The aim is to find the pressure at which the mean nearest-neighbour distance of ZnSe (zinc blende) reaches 2.3991 Å, within 0.0010 Å. This is determined by calculations with LDA in Quantum ESPRESSO. The set of admissible settings is restricted to 0, 0.5, 1 and 2 GPa.

The first run, at 0 GPa, gives 2.4093 Å.

At this stage the result is too high. It is known that pressure usually brings the atoms closer together. The search therefore moves to 1 GPa, where the calculated value is 2.3986 Å.

This is sufficiently close to 2.3991 Å, and the search concludes at this point.